# Finding the biaxial strain in the (11-20) plane that gives NaCNO (R3m) a target strain normal to the plane

The task is to find the biaxial strain in the (11-20) plane at which NaCNO (R3m) has a strain normal to the plane of 1.0 %, to within 0.2 %. The strain normal to the plane is calculated with r2SCAN in VASP 6.6.1. The available settings are -2, -1, +1 and +2 %, and no other values can be run.

The first run, at +2 %, gives -1.7 %.

The value so far is too low. Since a crystal that is stretched in a plane usually gets thinner across it, the next setting to try is -1 %, which gives 1.0 %. That result is close enough to 1.0 %, and the search stops after two runs.